Among 10 crystals that contain lead, the aim is to find a crystal with a minimum direct gap of 0.52 eV, within 0.10 eV. The calculations use LDA in FLEUR and treat one candidate at a time. Structural relaxation had been done earlier, with PBE.

For every candidate, the mean atomic mass is known in advance. The values are as follows.

```
candidate           mean atomic mass (u)
La2TiPbO6 (R-3)                     62.9
HgPbS2 (P3m1)                      118.0
Cd2PbF6 (I4/mmm)                    60.7
CaPb2Cl6 (I4/mmm)                   74.1
Zn2Pb2TeSe3 (Fmm2)                 113.7
Pb4Te3Se (R-3m)                    161.3
SnPbO3 (P4mm)                       74.8
BaHf2PbO6 (P4/mmm)                  79.8
CdSnPb4Te6 (P-3m1)                 152.1
Ca3PbF8 (Cmmm)                      40.0
```

Since earlier results for crystals that contain lead show that those with a higher mean atomic mass mostly have a smaller minimum direct gap, the mean atomic mass of each candidate offered a guide to where its minimum direct gap would lie.

The search starts with BaHf2PbO6, which gives a minimum direct gap of 3.38 eV.

This is too high, so a crystal with a higher mean atomic mass is next: CdSnPb4Te6, whose mean atomic mass is 152.1 u. It gives 0.58 eV.

This matches the target of 0.52 eV, so the search stops with this crystal.